## Search among phosphorus-doped crystals for a wanted substitution energy

The aim is to identify, among 12 phosphorus-doped crystals, one with a substitution energy of 5.553 eV (within 0.200 eV), calculating candidates one after another with PBEsol in VASP. Earlier calculations provide the change in volume per atom of each candidate, as given in the table below.

```
candidate   crystal structure                                                               defect  change in volume (%)
SiGe                    I-4m2                                            P-doped, cell of 30 atoms                 -0.53
HfTiCN                    R3m                                            P-doped, cell of 28 atoms                  3.47
Zn3CdO4                  P3m1                                            P-doped, cell of 32 atoms                  3.40
TiSi4C5                   R3m                                            P-doped, cell of 40 atoms                 -0.45
SiC                    Cmc2_1   P-doped, +2% biaxial strain in the (11-20) plane, cell of 32 atoms                  1.46
Al2SiO5                  Pnma                                            P-doped, cell of 32 atoms                  4.86
Hf4C3N                   R-3m                                            P-doped, cell of 32 atoms                  2.50
Si7Ge                   P-42m  P-doped, −2.25% biaxial strain in the (001) plane, cell of 32 atoms                 -0.35
Mg2SeS                  P-4m2                                            P-doped, cell of 32 atoms                 -0.21
BaRh2As2               I4/mmm                                            P-doped, cell of 25 atoms                 -0.72
Sr2Sc2As2C              P-6m2                                            P-doped, cell of 28 atoms                  3.86
WMoO6                    P4cc                                            P-doped, cell of 32 atoms                  5.83
```

For phosphorus-doped crystals, earlier results indicate that the substitution energy is mostly higher where the change in volume per atom is larger. This relation was used to choose candidates.

For P-doped Mg2SeS, the first candidate, the result is 3.065 eV. Below target. Next is P-doped SiC, chosen for its larger change in volume per atom (1.46 %), with the result 2.215 eV. Contrary to the rule of thumb, the value for P-doped SiC lies further from the target, which indicates that the change in volume per atom alone does not decide the outcome. Since the value is below the target, the next choice is P-doped Sr2Sc2As2C, whose change in volume per atom is larger at 3.86 %. The result is -3.344 eV. The result for P-doped Sr2Sc2As2C moved away from the target, contrary to the rule of thumb, so the change in volume per atom is evidently not all that counts. Since the value falls short, a candidate with a larger change in volume per atom comes next. That is P-doped WMoO6 (5.83 %), which gives 5.656 eV. This crystal is therefore the one sought, and the search ends here.